**Finding the right share of Mg replaced by Zn for the refractive index of MgF2 (rutile)**

We looked for the share of Mg replaced by Zn that brings the refractive index of MgF2 (rutile) to 1.51, with a tolerance of 0.01, using PBEsol in VASP 6.6.1. The calculations could be done at 0, 25, 50, 75 and 100 % only.

At 0 %, the result is 1.41. The value from the first run, at the extreme setting, was too low. With only one direction left to go, we moved on to 25 %. This run gave 1.46. From a straight line through the last two runs we expect the target at about 50 %. The nearest setting is 50 %, giving 1.51. That is within the tolerance, so the search stops here.